**The volume per atom of HfSnTe2Se2 (Pm) as a function of biaxial strain in the (001) plane**

For HfSnTe2Se2 (Pm), the biaxial strain in the (001) plane is sought at which the volume per atom equals 29.123 Å³ within a tolerance of 0.060 Å³. The volume per atom is calculated with r2SCAN+D3(BJ) using VASP 6.6.1. Calculations are available only at -3, -2, -1 and 0 %.

The first run, at 0 %, gives 29.444 Å³. The value obtained so far is too high. Since stretching a crystal usually gives it more volume, the next setting is -1 %, which gives 29.089 Å³. This lies within the tolerance, and no further runs are required.